Goal: a mean nearest-neighbour distance of 2.6188 Å (tolerance 0.0030 Å) for YGa5Co (P4/mmm), by adjusting the biaxial strain in the (001) plane. Method: PET-OMAD-S in UPET 0.3.1. Only the settings 0, +1.5, +3 and +4.5 % are open to me for calculations.

I started at 0 % and obtained 2.5814 Å.

The last value was too low. Because stretching a crystal usually moves its atoms apart, I chose +3 % for the next run, and it gave 2.6191 Å.

The result lies within the tolerance of the target, so no further runs are needed.